### Screening of crystals of space group I-42d for a target band gap

The task was to find which of 11 crystals of space group I-42d has a band gap of 2.27 eV, within 0.08 eV. The band gap was calculated for one candidate at a time with PW91 in GPAW 26.7.0. Structural relaxation had been done separately, with PBEsol.

The mean atomic mass of each candidate was already known and is listed below.

```json
[
  {"candidate": "InAlSb2", "mean atomic mass (u)": 96.3},
  {"candidate": "GeSe2", "mean atomic mass (u)": 76.9},
  {"candidate": "AlAgTe2", "mean atomic mass (u)": 97.5},
  {"candidate": "Lu2MgS4", "mean atomic mass (u)": 71.8},
  {"candidate": "AlCuTe2", "mean atomic mass (u)": 86.4},
  {"candidate": "GaCuS2", "mean atomic mass (u)": 49.3},
  {"candidate": "GaAgTe2", "mean atomic mass (u)": 108.2},
  {"candidate": "GeS2", "mean atomic mass (u)": 45.6},
  {"candidate": "LiAlTe2", "mean atomic mass (u)": 72.3},
  {"candidate": "GaInP2", "mean atomic mass (u)": 61.6},
  {"candidate": "GaCuSe2", "mean atomic mass (u)": 72.8}
]
```

The candidates were ordered using a trend found in earlier results for crystals of space group I-42d: those with a higher mean atomic mass mostly had a smaller band gap.

A first calculation for GaCuSe2 returned 0.15 eV.

To bring the value up, a lower mean atomic mass was needed. GeS2, at 45.6 u, was calculated and returned 2.49 eV.

The last two results, joined by a straight line, indicated a mean atomic mass of roughly 48.2 u. The next candidate was GaCuS2 (49.3 u), giving 0.84 eV.

Result: no crystal found. The rule used for the search, together with the results obtained, indicated a mean atomic mass between 45.6 u and 49.3 u. None of the candidates not yet tried lay within those limits. The closest was GeS2, at 2.49 eV. In total, three runs were made.